Calculations with PBEsol in FLEUR MaX-R8.1 were used to locate the biaxial strain in the (001) plane at which the density of states near the Fermi level of Rh (fcc) came to 1.330 states/eV per atom, within 0.004 states/eV per atom. Only the settings -1.6, -0.8, 0, +0.8 and +1.6 % were available for the calculations.

The starting point was 0 %, with a result of 1.281 states/eV per atom. The first value was too low. To find the direction of change, a run at −1.6 % was added, yielding 1.246 states/eV per atom. Drawing a straight line through the last two points gave an estimate of about +2.24 %. The nearest available setting was +1.6 %, which gave 1.329 states/eV per atom. With this value within the tolerance, the search ended.